I go through 13 crystals of space group C2/m that contain oxygen one by one, calculating the mean nearest-neighbour distance with PBEsol in VASP 6.6.1, until one is within 0.01 Å of 1.79 Å.

The mean atomic mass of each candidate, known before the search:

```json
[
  {"candidate": "LiCu7O4", "mean atomic mass (u)": 42.98},
  {"candidate": "FeAuO2", "mean atomic mass (u)": 71.20},
  {"candidate": "In2CoAg3O6", "mean atomic mass (u)": 59.01},
  {"candidate": "NbCuO3", "mean atomic mass (u)": 40.89},
  {"candidate": "Cu2Ag2TeO6", "mean atomic mass (u)": 51.49},
  {"candidate": "LiLa4GaO8", "mean atomic mass (u)": 54.31},
  {"candidate": "TaInN2O", "mean atomic mass (u)": 67.96},
  {"candidate": "Na2CoNiO4", "mean atomic mass (u)": 28.45},
  {"candidate": "NaLi3O4", "mean atomic mass (u)": 13.48},
  {"candidate": "Ba2BiSbO6", "mean atomic mass (u)": 70.14},
  {"candidate": "V2Zn2O7", "mean atomic mass (u)": 31.33},
  {"candidate": "VPO5", "mean atomic mass (u)": 23.13},
  {"candidate": "YCO", "mean atomic mass (u)": 38.97}
]
```

In earlier results for crystals of space group C2/m that contain oxygen, mean atomic masses and mean nearest-neighbour distances mostly rise together, a higher mean atomic mass with a larger mean nearest-neighbour distance. That guides which candidate I try.

First candidate: Ba2BiSbO6. Its mean nearest-neighbour distance comes out as 2.17 Å.

The result is too high. Next is Na2CoNiO4, with a mean atomic mass of 28.45 u, which is lower. It gives 2.01 Å.

Above target, so I go to NaLi3O4, with a lower mean atomic mass of 13.48 u, and get 1.79 Å.

It matches 1.79 Å within the tolerance, so this is the crystal I wanted.